Calculations with PBE in SIESTA were used to find at which pressure the lattice parameter a of Nb (bcc) came to 3.30 Å, within 0.01 Å. The settings open to the runs were limited to 0, 3, 6 and 12 GPa.

The first run, at 0 GPa, gave 3.32 Å. At this point the result was too high. It is known that pressure usually shortens the lattice parameters, so the search moved to 3 GPa. This gave 3.30 Å. The result matched the target of 3.30 Å within the tolerance, and no further runs were made.